For Ba2Fe4P3Br3 (Amm2), the strain along [100] under uniaxial stress is to be found at which the maximum atomic spin moment comes to 2.47 μB ± 0.01 μB. Each setting is calculated with PBEsol in VASP. The possible settings for a run are limited to -3, -1.5, 0, +1.5 and +3 %, so the answer has to be found among these values.

Starting at -3 %, the result is 2.25 μB. The starting setting was the most extreme one available, and the value it produced was too low. It follows that the answer must lie among the settings on one side only. The next step therefore takes 0 %, with the result 2.41 μB. A linear estimate from the last two points puts the target near +1.1 %, so the run is made at +1.5 %, the closest setting available, and gives 2.45 μB. The last step was not yet far enough. The next setting, +3 %, lies beyond it and gives 2.47 μB. The result lies close enough to the target of 2.47 μB, and the search stops after four runs.